This section seeks the biaxial strain in the (0001) plane at which ZrMoTe4 (P-6m2) attains a mean nearest-neighbour distance of 2.8266 Å, to within 0.0020 Å, using LDA as implemented in CP2K 2026.2. Calculations are available only at 0, +1.5, +3 and +4.5 %, so the answer can be given only in terms of these settings.

The first setting tried is 0 %, which gives 2.7924 Å. The value obtained so far is too low, and since stretching a crystal usually moves its atoms apart, the next run was placed at +1.5 %, which gave 2.8020 Å. Drawing a straight line through the two most recent runs places the target at roughly +5.3 %, so the next run is made at the nearest available setting, +4.5 %, and gives 2.8276 Å. The run at +4.5 %, with 2.8276 Å, meets the target of 2.8266 Å, and the search ends after three runs.